The question was at which strain along [111] under uniaxial stress the mean nearest-neighbour distance of NaCl (rock salt) reaches 2.7918 Å, within 0.0010 Å. We answered it with PBEsol calculations in VASP. Runs were only possible at -3, -1.5, 0, +1.5 and +3 %.

A first run was made at +1.5 % and gave 2.8030 Å. Because stretching a crystal usually moves its atoms apart and the last result was too high, the next setting followed directly: 0 %. Its run gave 2.7972 Å. Drawing a straight line through the last two results put the target near −1.4 %. The closest setting we could use was −1.5 %. It gave 2.7919 Å. The value was within the tolerance, so we stopped after three runs.